### Finding a crystal with a set exciton binding energy among crystals of three elements

Search over 12 crystals of three elements for an exciton binding energy of 1.379 eV, to within 0.040 eV. Calculations: HSE06+BSE in VASP 6.6.1, one crystal at a time. These calculations use geometries relaxed earlier with r2SCAN. Refractive index at 589 nm with excitons for each candidate, from earlier calculations:

```
candidate        refractive index at 589 nm, with excitons
TiSi3O8 (Cmmm)                                       2.048
YNbO4 (C2/m)                                         2.117
Sr6TiO8 (Fm-3m)                                      2.002
SrWO4 (I4_1/a)                                       1.948
Ca3CdF8 (Pm-3m)                                      1.567
KTaO3 (R-3)                                          1.938
KNbO3 (R3m)                                          2.332
Hf3SiO8 (Immm)                                       2.083
VGa3O7 (R3m)                                         2.051
NaNbO3 (R-3)                                         2.118
YVO4 (I4_1/amd)                                      2.071
TeSeO4 (Ima2)                                        2.318
```

Past results for crystals of three elements: where the refractive index at 589 nm with excitons is higher, the exciton binding energy is mostly smaller. Choosing candidates on that basis. Began with KTaO3 and got 1.663 eV. Since the last result is too high, tried Hf3SiO8 (a higher refractive index at 589 nm with excitons, 2.083) and got 0.557 eV. A straight line through the last two results puts the target at a refractive index at 589 nm with excitons of about 1.975. Nearest of those left is Sr6TiO8, at 2.002, and it gives 1.437 eV. Linear estimate from the last two results: target near a refractive index at 589 nm with excitons of 2.007. Closest remaining candidate is TiSi3O8 (2.048). Result: 0.743 eV. Search finished after four runs with no match. On the present results and the search rule, the refractive index at 589 nm with excitons wanted lies between 2.002 and 2.048. The untried candidates all fall outside that range. Of those calculated, Sr6TiO8 came closest, at 1.437 eV.